We want the pressure at which the volume per atom of Al2SbP (P3m1) reaches 24.344 Å³, within 0.030 Å³, and we find it with PBEsol calculations in GPAW. Here the calculations cover 0, 0.5, 1 and 2 GPa and no other settings.

The first run, at 0 GPa, gives 24.517 Å³. Right now we are too high. Here the physics helps: pressure lowers the volume per atom. That points us to 0.5 GPa, which gives 24.335 Å³. This one lands close enough to 24.344 Å³, inside the tolerance, and the search ends.